Among 13 crystals that contain thallium, the one with a maximum zone-centre phonon frequency without LO shift of 427.5 cm⁻¹, within 20.0 cm⁻¹, is sought. The maximum zone-centre phonon frequency without LO shift is calculated with SevenNet-0 in SevenNet for one candidate at a time. Values of bulk modulus from earlier calculations are given for each candidate in the following table.

| candidate | structure | bulk modulus (GPa) |
|---|---|---|
| Tl2Ag2AsCl | Pmn2_1 | 24.2 |
| In3TlP4 | P3m1 | 53.9 |
| NaZn2TlF6 | Pmm2 | 63.6 |
| AlGaTlSb3 | Imm2 | 43.4 |
| CsTlPb2F6 | R3 | 28.3 |
| CsTlF3 | cubic perovskite | 38.7 |
| AlIn3Tl2Sb6 | C222 | 37.3 |
| Ba4TlCdSn2 | R-3m | 19.6 |
| Tl2PBr | P4/mmm | 42.1 |
| KTlSnF6 | P3m1 | 23.8 |
| Al2Tl2SO3 | R-3m | 69.0 |
| AlTlAsP | P3m1 | 58.7 |
| Tl2BrF | P4/mmm | 20.4 |

In earlier results for crystals that contain thallium, the maximum zone-centre phonon frequency without LO shift is mostly higher when the bulk modulus is higher. The selection of candidates is based on this.

The calculation of AlIn3Tl2Sb6 is carried out first and gives 255.2 cm⁻¹. This result is below the target, so a crystal with a higher bulk modulus is taken next: In3TlP4, whose bulk modulus is 53.9 GPa. It gives 321.7 cm⁻¹. The last result falls short of the target. A candidate with a higher bulk modulus is therefore calculated: NaZn2TlF6 (63.6 GPa), which yields 437.1 cm⁻¹. The target is thereby met within the tolerance, and this crystal is taken as the one looked for.